Using PBEsol in the unnamed plane-wave code, the gap between filled and empty levels is calculated for one candidate after another, in order to find which of 13 rhenium-doped crystals that contain oxygen reaches 2.018 eV within 0.030 eV.

The distance to the site's neighbours of each candidate is known from earlier calculations and is listed below.

| candidate | crystal structure | defect | mean distance to neighbours (Å) |
|---|---|---|---|
| PbTiO3 | P4mm | Re-doped, cell of 40 atoms | 2.43 |
| MgMn2O8 | – | Re-doped, sheet, cell of 33 atoms | 1.73 |
| MgO | rock salt | Re-doped, cell of 54 atoms | 2.18 |
| LaYNb2O8 | C2 | Re-doped, cell of 24 atoms | 1.89 |
| HfO2 | P4_2/nmc | Re-doped, cell of 48 atoms | 2.00 |
| SiO2 | P3_221 | Re-doped, cell of 27 atoms | 1.87 |
| TaInO4 | P2/c | Re-doped, cell of 24 atoms | 1.97 |
| LiNbO3 | R3c | Re-doped, cell of 40 atoms | 1.94 |
| NiO | R-3m | Re-doped, cell of 28 atoms | 2.04 |
| ScTaO4 | P2/c | Re-doped, cell of 24 atoms | 1.97 |
| LaNbO4 | I4_1/a | Re-doped, cell of 48 atoms | 1.85 |
| Bi2SeO2 | I4/mmm | Re-doped, cell of 45 atoms | 1.91 |
| ZrO2 | P4_2/nmc | Re-doped, cell of 48 atoms | 1.99 |

The choice is guided by earlier results for rhenium-doped crystals that contain oxygen: where the distance to the site's neighbours is larger, the gap between filled and empty levels mostly takes a smaller value.

Starting with Re-doped LaYNb2O8, the calculated gap between filled and empty levels is 0.493 eV.

The result lies below the target. The next choice is therefore Re-doped MgMn2O8, whose distance to the site's neighbours of 1.73 Å is smaller. Its result is 2.010 eV.

This lies within the tolerance, and the crystal is accordingly the one sought.